# Finding the pressure at which CoSi2 (fluorite) has the desired Young's modulus

The question is at which pressure the Young's modulus of CoSi2 (fluorite) reaches 197.80 GPa, within 0.50 GPa. I answered it with PBEsol calculations in Quantum ESPRESSO 7.5. The set of possible settings is fixed: 0, 1.5, 3 and 4.5 GPa.

The first run, at 4.5 GPa, gives 205.11 GPa.

The opening run was at the limit of the settings and gave too high a value. All other settings are therefore on the same side, and 1.5 GPa came next. It returned 197.89 GPa. That is within the tolerance, so the search stops here.